Setting the maximum zone-centre phonon frequency without LO shift of SiGe5 (P-3m1) through the choice of biaxial strain in the (0001) plane

The aim is the biaxial strain in the (0001) plane that brings the maximum zone-centre phonon frequency without LO shift of SiGe5 (P-3m1) to 424.33 cm⁻¹, within 1.00 cm⁻¹. Calculations with r2SCAN in VASP 6.6.1 answer this. The accessible settings are limited to -3, -2, -1 and 0 %.

Starting at -1 %, the result is 406.43 cm⁻¹.
Too low, but with one run the direction is unknown. A second run at -2 % gives 415.32 cm⁻¹.
A straight line through the last two runs reaches the target at about -3.0 %. The nearest available setting, -3 %, gives 424.34 cm⁻¹.
The result matches the target of 424.33 cm⁻¹ within tolerance, and no further runs are needed.